The aim was to find which of 11 crystals that contain tellurium has a maximum zone-centre phonon frequency without LO shift of 167.59 cm⁻¹, within 5.00 cm⁻¹. Candidates were calculated one after another using SevenNet-0 in SevenNet.

The mean nearest-neighbour distance of each candidate is known from earlier calculations and is listed below.

| candidate | structure | mean nearest-neighbour distance (Å) |
|---|---|---|
| GaAuTeSe | R3m | 2.543 |
| CdHgTeS | R3m | 2.663 |
| Zn2TeSe | P3m1 | 2.544 |
| K5NaTe3 | P-62m | 3.308 |
| Ba2TeO | R-3m | 3.058 |
| Hf2TeN2 | P-3m1 | 2.334 |
| SnPb3Te3Se | P4/mmm | 3.165 |
| CeTeO | half-Heusler | 2.904 |
| GeSn2Te2Se | P2_1/m | 2.885 |
| Ga2PbTe4 | I-4m2 | 2.784 |
| SnPb6Te7 | R-3 | 3.253 |

Among crystals that contain tellurium, a larger mean nearest-neighbour distance mostly goes with a lower maximum zone-centre phonon frequency without LO shift, according to earlier results. We use this to guide the search. The first candidate was Zn2TeSe, with a maximum zone-centre phonon frequency without LO shift of 184.89 cm⁻¹. Since the value was above the target, we chose a crystal with a larger mean nearest-neighbour distance. The choice was CdHgTeS, at 2.663 Å, which gave 227.39 cm⁻¹. CdHgTeS did not follow the rule of thumb, since its result lay further from the target. The mean nearest-neighbour distance is thus only a partial guide. To lower the result, the next candidate needed a larger mean nearest-neighbour distance. GeSn2Te2Se, with 2.885 Å, gave 165.70 cm⁻¹. It is therefore the crystal that was looked for. The search required three runs.